## A wanted volume per atom among crystals that contain caesium: search notes

Question: which of the 11 crystals that contain caesium has a volume per atom of 49.266 Å³, within 1.000 Å³? I calculate the volume per atom with SCAN in GPAW 26.7.0, one candidate at a time. The candidates with their known mean atomic mass:

| candidate | mean atomic mass (u) |
|---|---|
| CsGeBr3 (cubic perovskite) | 89.05 |
| Cs3Bi (Fm-3m) | 151.93 |
| CsCdH3 (cubic perovskite) | 49.67 |
| CsI (CsCl type) | 129.91 |
| CsTlBr2 (P-3m1) | 124.27 |
| CsKPbH6O6 (R3) | 32.08 |
| Cs2BrCl (P4/mmm) | 95.29 |
| CsKPdF6 (F-43m) | 43.60 |
| CsKNiF6 (F-43m) | 38.30 |
| Cs2HBr (P4/mmm) | 86.68 |
| Cs2CaZnBr6 (Fm-3m) | 85.07 |

In earlier results for crystals that contain caesium, mean atomic masses and volumes per atom mostly rise together, a higher mean atomic mass with a larger volume per atom. That guides which candidate I try.

For Cs2CaZnBr6, the first candidate, the volume per atom is 32.989 Å³. Below target, so I go to CsI, with a higher mean atomic mass of 129.91 u, and get 48.700 Å³. It matches 49.266 Å³ within the tolerance, so this is the crystal I wanted.